Which of 11 films with (100) faces has an ionisation energy of 5.841 eV, within 0.090 eV? Candidates are calculated one after another with PBE, run in GPAW. The candidates and their band gap, taken from earlier calculations:

```
candidate       crystal structure    film  band gap (eV)
In3SbAsP(100)                Imm2   4.4 Å            1.0
TiWO5(100)                 Pmn2_1   7.6 Å            2.2
HfO2(100)                P4_2/mnm  12.1 Å            4.0
Ga5Sb4As(100)                Imm2   6.5 Å            0.2
CuAgAs2S2(100)             Pmn2_1   5.8 Å            1.1
ZrSiO4(100)                 I-4m2   5.6 Å            3.2
NaCuO2(100)                  C2/m  11.5 Å            0.4
ZnCd2Te3(100)               I-4m2   9.1 Å            1.4
ZnSiO3(100)                  C2/m  17.8 Å            1.3
Y2ScInN4(100)               I-4m2  12.0 Å            1.2
InBiO3(100)                  Pnma   9.1 Å            1.8
```

Earlier results for films with (100) faces show that those with a larger band gap mostly have a higher ionisation energy. This was used to guide the choice.

For HfO2(100), taken first, the ionisation energy is 7.708 eV. The value lies above the target. A smaller band gap is therefore sought, and TiWO5(100), at 2.2 eV, gives 6.908 eV. Above target, so the next candidate has a smaller band gap: CuAgAs2S2(100) at 1.1 eV, giving 4.918 eV. The last two results, joined by a straight line, point to a band gap of about 1.6 eV. Nearest among those left is InBiO3(100) (1.8 eV), which gives 5.767 eV. This crystal matches the target, so the search is stopped. Total: four runs.